# Dependence of the band gap of LiMgN (Pnma) on biaxial strain in the (100) plane

At which biaxial strain in the (100) plane does the band gap of LiMgN (Pnma) come to 2.06 eV, within 0.01 eV? This is determined from PBEsol calculations carried out in VASP. Calculations can be carried out only at -4.5, -3, -1.5 and 0 %.

At 0 %, the first calculation yields 2.29 eV. The search began at an extreme of the available settings. The value obtained there was too high, which leaves only settings on one side. Of these, −3 % is taken next and gives 2.15 eV. From a linear estimate based on the last two runs, the target lies at about −4.9 %. The next run is therefore made at −4.5 %, the nearest available setting, and gives 2.06 eV. This value meets the target of 2.06 eV within the tolerance, and no further run is needed.

A complete record of the runs described above, in the order in which they were made, is given in the following table.

| strain (%) | band gap (eV) |
|---|---|
| 0 | 2.29 |
| −3 | 2.15 |
| −4.5 | 2.06 |